At which thickness of a film with (111) faces does the net spin moment per atom of Fe3Ni (Cu3Au type) come to 2.148 μB, within 0.004 μB? This was determined from PBE calculations in FLEUR MaX-R8.1. For the geometries, we relied on an earlier relaxation with PBEsol. Within this study, runs can be made at 4, 6, 8 and 10 Å and at no other setting.

We started at 4 Å, which gives 2.160 μB.
6 Å was tried next, because the first run, made at the end of the range of settings, gave a value that was too high and left candidates on one side only. It gave 2.149 μB.
This lies within the tolerance, and the search for 2.148 μB ended after two runs.